### Matching a target minimum optical phonon frequency within a set of crystals that contain sulfur

Which of 12 crystals that contain sulfur has a minimum optical phonon frequency of 43 cm⁻¹, within 6 cm⁻¹? We calculate the minimum optical phonon frequency with AM05 in VASP 6.6.1, one candidate at a time.

For every candidate, the mean atomic mass is known in advance. Here are the values:

| candidate | structure | mean atomic mass (u) |
|---|---|---|
| InTlSeS | R3m | 108 |
| GeS | R3m | 52 |
| AgGaS2 | I-42d | 60 |
| NiS | NiAs type | 45 |
| Au2S | Pn-3m | 142 |
| CdHgSeS | P3m1 | 106 |
| MgS | NiAs type | 28 |
| HfSiS | P4/nmm | 80 |
| Li2S | antifluorite | 15 |
| CdS | wurtzite | 72 |
| GeS2 | I-42d | 46 |
| ZnS | wurtzite | 49 |

For crystals that contain sulfur, a higher mean atomic mass mostly goes with a lower minimum optical phonon frequency, according to earlier results. This helps us decide which candidate to try.

First we calculate Li2S and obtain 324 cm⁻¹. We need a lower result, which points to a higher mean atomic mass. Au2S, with 142 u, gives 24 cm⁻¹. Since we are below the target, we move to a lower mean atomic mass and try InTlSeS, with a mean atomic mass of 108 u. This gives 40 cm⁻¹. We are within the tolerance now, so the search stops here with this crystal after three runs.